Which strain along [111] under uniaxial stress brings the maximum zone-centre phonon frequency without LO shift of MgAl2O4 (spinel) to 748.55 cm⁻¹, within 0.90 cm⁻¹? PBEsol calculations in the unnamed code give the answer. We can run at -1.2, 0, +1.2 and +2.4 % only.

A first run at +1.2 % yields 735.80 cm⁻¹. That is too low, and one run does not show which way to go, so a second run follows at 0 %: 741.89 cm⁻¹.

From the last two runs, a straight line points to about -1.3 %. Running at the nearest setting, -1.2 %, gives 748.21 cm⁻¹. The result is within tolerance, which ends the search after three runs.